### The Fermi velocity of YGa2 (P6/mmm) as a function of biaxial strain in the (11-20) plane

We ask at which biaxial strain in the (11-20) plane the Fermi velocity of YGa2 (P6/mmm) reaches 6.371 ×10⁵ m/s, within 0.010 ×10⁵ m/s. LDA calculations in CP2K answer this. We used structures relaxed with PBEsol. Calculations are available only at -2.25, -1.5, -0.75 and 0 %.

We start at 0 %. This gives 6.430 ×10⁵ m/s. The search began at an end of the available settings. That result exceeds the target. The next candidate is -0.75 %, on the only side left. It yields 6.395 ×10⁵ m/s. Drawing a straight line through the last two results points to about -1.26 %. At the nearest setting, -1.5 %, the result is 6.332 ×10⁵ m/s. No setting meets the tolerance. The target of 6.371 ×10⁵ m/s lies between the results for -1.5 % and -0.75 %, two neighbouring settings. The closer one is -0.75 %, with 6.395 ×10⁵ m/s. A straight line between the two results reaches the target near -1.04 %.

All runs described above are listed below in order.

| strain (%) | mean Fermi velocity (×10⁵ m/s) |
|---|---|
| 0 | 6.430 |
| -0.75 | 6.395 |
| -1.5 | 6.332 |